## Which of the crystals of space group P4/mmm has the wanted density

The task is to find, among 9 crystals of space group P4/mmm, a crystal whose density is 12.5 g/cm³ to within 0.2 g/cm³. The density is computed with PBEsol in SIESTA 5.4.2, one crystal after another.

The mean atomic mass is already known for every candidate and is listed below.

| candidate | mean atomic mass (u) |
|---|---|
| TiCo2Ni | 56 |
| Ti3Zn2W | 76 |
| Mg4PbBi2P2 | 87 |
| WMo3 | 118 |
| In2Ni | 96 |
| YScN2 | 40 |
| NbCo2Ru | 78 |
| Li5ZrAs2N | 32 |
| ZnPd | 86 |

Previous results for crystals of space group P4/mmm indicate that the density is mostly higher when the mean atomic mass is higher. That helps us choose among the candidates.

1. Starting with NbCo2Ru, we find a density of 10.3 g/cm³.
2. With the value too low, the next choice is Mg4PbBi2P2, which has a higher mean atomic mass of 87 u and gives 5.3 g/cm³.
3. Here the trend breaks down: Mg4PbBi2P2 ends up further from the target. We keep in mind that the mean atomic mass is only a rough guide and continue. As the value falls short of the target, the next candidate is chosen with a higher mean atomic mass. This is WMo3 (118 u), which yields 12.6 g/cm³.

That makes it the crystal we set out to find.